This section searches 10 indium-doped crystals that contain oxygen for a crystal with a substitution energy of 4.7 eV, to within 0.3 eV. Each candidate in turn is calculated in VASP 6.6.1 with r2SCAN.

Earlier calculations give the change in volume per atom of each candidate, as listed in the following table.

```
candidate,crystal structure,defect,change in volume (%)
BaSrTi2O6,Amm2,"In-doped, cell of 30 atoms",3.21
ZrGeO4,I4_1/a,"In-doped, cell of 24 atoms",3.95
CdO,rock salt,"In-doped, cell of 32 atoms",0.47
ZnAl2O4,spinel,"In-doped, cell of 28 atoms",4.15
MgZnO2,P4/mmm,"In-doped, cell of 32 atoms",4.25
Ba2SnO4,Pbam,"In-doped, cell of 28 atoms",0.83
TiGeO4,Cmmm,"In-doped, cell of 24 atoms",4.64
Cr2CoO4,spinel,"In-doped, cell of 28 atoms",3.14
BeTeO4,I-4,"In-doped, cell of 30 atoms",8.39
KAlSiO4,P6_3,"In-doped, cell of 42 atoms",4.80
```

Among indium-doped crystals that contain oxygen, a larger change in volume per atom has mostly gone together with a higher substitution energy in earlier results, and the search makes use of this. We begin with In-doped Ba2SnO4, which gives 2.0 eV. Below the target as it is, this result calls for a crystal with a larger change in volume per atom. The choice falls on In-doped Cr2CoO4, with 3.14 %, which gives 0.8 eV. The result for In-doped Cr2CoO4 moved away from the target, against the rule of thumb, so the change in volume per atom is evidently not all that counts. The search therefore continues. Being too low, the value points to a larger change in volume per atom. Accordingly, In-doped KAlSiO4 (4.80 %) is calculated next, giving 8.3 eV. The linear estimate from the last two results is a change in volume per atom of about 4.00 %. Closest to this among those left is In-doped ZrGeO4 at 3.95 %, giving 2.9 eV. A straight line through the last two results puts the target at a change in volume per atom of about 4.23 %. Of the crystals left, In-doped MgZnO2 comes nearest, at 4.25 %, and gives 5.0 eV. The search ends here. For In-doped MgZnO2 the value is 5.0 eV, close enough to 4.7 eV, and five runs were made in all.